The search covers 10 crystals of space group P2/m. The goal is an effective hole mass of 0.74 mₑ, within 0.02 mₑ. Each candidate is calculated in turn with GLLB-SC in GPAW. Before these calculations, all crystal structures had been relaxed with PBE+D3(BJ).

The table below gives the band gap of each candidate, taken from earlier calculations.

| candidate | band gap (eV) |
|---|---|
| Ga4TeSe2S | 1.45 |
| MgZnCl4 | 6.91 |
| ZrHf3S8 | 1.74 |
| ZrPtS4 | 1.00 |
| Hf3SnS8 | 1.24 |
| ScAgBr4 | 3.24 |
| WMoTeSe3 | 1.11 |
| ZrHfSe2S2 | 1.04 |
| W2SeS3 | 1.26 |
| ZrHf2TiS8 | 1.02 |

Earlier results on crystals of space group P2/m give a trend. Where the band gap is larger, the effective hole mass is mostly larger. The choice of candidate follows it.

1. First comes Hf3SnS8, with an effective hole mass of 0.71 mₑ.
2. That is too low. The next candidate has a larger band gap. It is W2SeS3, at 1.26 eV, and it gives 0.71 mₑ.
3. The result lies below the target. Next is ZrHf3S8, with a larger band gap of 1.74 eV. It gives 0.73 mₑ.

Its value meets the target of 0.74 mₑ. This is the crystal that was looked for.